**Search among crystals of space group Cm for a prescribed density**

Target: a density of 5.04 g/cm³ within 0.20 g/cm³, among 10 crystals of space group Cm. Each candidate was calculated individually with PBEsol using GPAW. Known values of the mean atomic mass for the candidates are as follows.

```
candidate    mean atomic mass (u)
Nb2AsP                      72.93
MgZn2CdTe4                  97.23
TaMo3CN                     82.47
Ge3Pb                      106.27
Si5PbC6                     34.97
Si7Ge                       33.65
WSiC2                       58.99
TaNb3AsP3                   78.44
LuY2ScO6                    49.37
Pd6Pt2SiGe7                 97.82
```

Earlier results for crystals of space group Cm show that those with a higher mean atomic mass mostly have a higher density. This trend guided the choice of candidates. Starting with TaNb3AsP3, the density comes out as 8.18 g/cm³. Too high. Moving to a lower mean atomic mass, the next candidate is LuY2ScO6 (49.37 u), which yields 5.93 g/cm³. A straight line through the last two results puts the target at a mean atomic mass of about 37.87 u. Of the remaining candidates, Si5PbC6 (34.97 u) comes nearest and gives 5.06 g/cm³. The result matches the target of 5.04 g/cm³ within the tolerance, so this is the crystal sought.